# Finding a crystal with a chosen formation energy among crystals of space group Amm2

I look for a formation energy of -1.252 eV/atom, within 0.100 eV/atom, among 14 crystals of space group Amm2. Each candidate is calculated separately with PBEsol in the unnamed plane-wave code. From previous calculations, the candidates have the following volumes per atom:

| candidate | volume per atom (Å³) |
|---|---|
| ZrTa2NbSi8 | 15.08 |
| Sr2ZrGeO6 | 12.75 |
| Au2SnSbP | 24.89 |
| Ti3CdNi3Si2 | 13.59 |
| Ta2Co4Si3Ge | 12.66 |
| NiPt5SiGe3 | 15.23 |
| Zn7CuO8 | 11.70 |
| WSnO5 | 13.98 |
| Al2In2BiAs3 | 27.49 |
| TaNbVN3 | 9.94 |
| Al4CoNiPt2 | 13.02 |
| Pd4Pt2Si3 | 14.08 |
| LiMg14Ti | 21.74 |
| Ta3VO10 | 16.28 |

For crystals of space group Amm2, I know from earlier results that the formation energy is mostly higher when the volume per atom is larger. I pick candidates accordingly.

I begin with NiPt5SiGe3 and get a formation energy of -0.503 eV/atom. The result is above the target, so the next pick has a smaller volume per atom. That is Zn7CuO8, with 11.70 Å³, and it gives -1.309 eV/atom. This crystal fits, which ends the search.